At which biaxial strain in its plane does the mean nearest-neighbour distance of Hf6TeSeS10 (single layer) reach 2.5725 Å, within 0.0010 Å? Calculations with PET-OMat-S in UPET answer this. The available settings are 0, +1, +2 and +3 %, and no other values can be run.

The search begins with a run at 0 %, which gives 2.5662 Å. It is known that stretching a crystal usually moves its atoms apart. Since the value so far is too low, this points the search toward +1 %, and that setting gives 2.5728 Å. That result is close enough to 2.5725 Å, and the search stops after two runs.